For Cd4TeSe2S (Pmm2), which strain along [100] under uniaxial stress gives a transverse strain of −0.818 %? A result within 0.100 % counts. We find out with PET-OMAD-S in UPET. Pick from -3, -1.5, +1.5 and +3 %. Those are the only settings we can run.

The first try is at +1.5 %, and it gives −0.534 %. The last value was too high. Since a crystal that is stretched in one direction usually shrinks across it, the right move is toward +3 %. The result there is −1.082 %. Here the search ends without a match. Between the neighbouring settings +1.5 % and +3 %, the results bracket −0.818 %. Neither is close enough. The closer one is +3 %, at −1.082 %. A straight-line estimate puts the target at roughly +2.3 %.